In this example we ask at which biaxial strain in the (0001) plane the density of MoTeSe (P-6m2) reaches 7.470 g/cm³, within 0.020 g/cm³. We answer the question with calculations using PBE+D3(BJ) in GPAW. The calculations can be carried out only at the following settings: -1, 0, +1 and +2 %.

Our starting point is 0 %, which gives 7.715 g/cm³. The value so far is too high. We know that stretching a crystal usually lowers its density, so the next setting to try is +2 %. It gives 7.479 g/cm³. Since this value is close enough to the target of 7.470 g/cm³, the search is complete. It took two runs.